## Screening crystals of space group P-62m by elastic constant C44

Target: an elastic constant C44 of 17 GPa, within 2 GPa. The candidates are 8 crystals of space group P-62m. Their elastic constant C44 is calculated one by one with SevenNet-l3i5 in SevenNet. Earlier calculations give the volume per atom of each candidate. The table lists them.

| candidate | volume per atom (Å³) |
|---|---|
| ZrFeP | 14.22 |
| Mg6Si2B | 17.97 |
| Ta4Ru2C3N3 | 11.03 |
| FePtP | 13.98 |
| Mg4AsI5 | 35.90 |
| Mg4AsCl5 | 25.62 |
| Zr6NiGe2 | 19.93 |
| Mg4AsBr5 | 29.62 |

Earlier results cover crystals of space group P-62m. In them, a lower elastic constant C44 usually accompanies a larger volume per atom. That trend guides which candidate comes next.

The search starts with Zr6NiGe2. The result is 46 GPa.

The result is too high. Next comes Mg4AsBr5, with a larger volume per atom of 29.62 Å³. Its value is 17 GPa.

This is the crystal sought. The search is complete.